# Finding the biaxial strain in the (0001) plane at which HfMoN2 (P-6m2) attains a target density

I searched for the biaxial strain in the (0001) plane at which the calculated density of HfMoN2 (P-6m2) equals 11.728 g/cm³ within 0.010 g/cm³. All runs used PET-OMAD-S in UPET 0.3.1. Only a fixed set of settings could be run, namely -0.75, 0, +0.75 and +1.5 %.

A first run at 0 % resulted in 11.929 g/cm³. It is known that stretching a crystal usually lowers its density. Because the current value was too high, this pointed to +0.75 % as the next setting, and the run there gave 11.834 g/cm³.

A straight line through the last two runs reaches the target at about +1.59 %. The nearest available setting is +1.5 %, and it gave 11.734 g/cm³. This falls within the tolerance, and the search was complete.

The table below collects each of these runs in chronological order.

```
strain (%)  density (g/cm³)
0                    11.929
0.75                 11.834
1.5                  11.734
```